We search 14 crystals of space group Cm for a band gap of 2.234 eV, allowing 0.200 eV. One candidate at a time is calculated with G0W0@PBEsol in VASP 6.6.1. The structures used here come from an earlier relaxation with PBEsol.

The following table gives the known mean atomic mass for every candidate.

| candidate | mean atomic mass (u) |
|---|---|
| Tl2Ge2I3Br3 | 117 |
| CsRbTeSe4 | 95 |
| Al2In3SbP4 | 64 |
| Li4VInO6 | 24 |
| Sc2SiGeO7 | 28 |
| Al3GaO6 | 25 |
| Ge2TeS | 76 |
| Ga2AsP | 61 |
| Al3SbAsP | 51 |
| GaInN2 | 53 |
| AlGaS3 | 39 |
| SiGeN2O | 29 |
| Si7Ge | 34 |
| ScInN2 | 47 |

The choice of candidate rests on a trend from earlier results for crystals of space group Cm. Those with a higher mean atomic mass mostly show a smaller band gap.

For the first candidate, Al2In3SbP4, the result is 1.380 eV. The result is too low. With a lower mean atomic mass of 51 u, Al3SbAsP is next and gives 1.468 eV. The value falls short of the target. A crystal with a lower mean atomic mass is next, ScInN2 with 47 u, and it gives 2.268 eV. This is the crystal sought. It was found after three runs.